In this example, the question is which of 11 crystals of three elements has a volume per atom of 29.6 Å³, within 0.9 Å³. We calculate the volume per atom for one candidate at a time, using PET-OMat-S in UPET.

As a starting point, the known mean atomic mass of every candidate is listed in the table below.

| candidate | structure | mean atomic mass (u) |
|---|---|---|
| Al6CuPt | P-6m2 | 52.6 |
| CoNi2Cu | P4mm | 60.0 |
| LuAlO3 | R3m | 50.0 |
| CdPb2Cl6 | P-31m | 82.2 |
| GaAlSb2 | Pmn2_1 | 85.1 |
| AlGa2Bi3 | P6_3mc | 132.2 |
| CdGeN2 | R-3m | 53.3 |
| HfPbO3 | R3m | 86.7 |
| In2Sn2O7 | Fd-3m | 52.6 |
| K2PtBr6 | Fm-3m | 83.6 |
| Sn4TeS3 | Pm-3m | 87.3 |

Among crystals of three elements, those with a higher mean atomic mass have mostly shown a larger volume per atom in earlier results. That rule guides the choice here.

The first candidate is K2PtBr6, and its volume per atom comes out as 32.8 Å³. The value lies above the target. A crystal with a lower mean atomic mass is therefore next: CdPb2Cl6, whose mean atomic mass is 82.2 u. It gives 30.1 Å³. This crystal matches the target, which ends the search after two runs.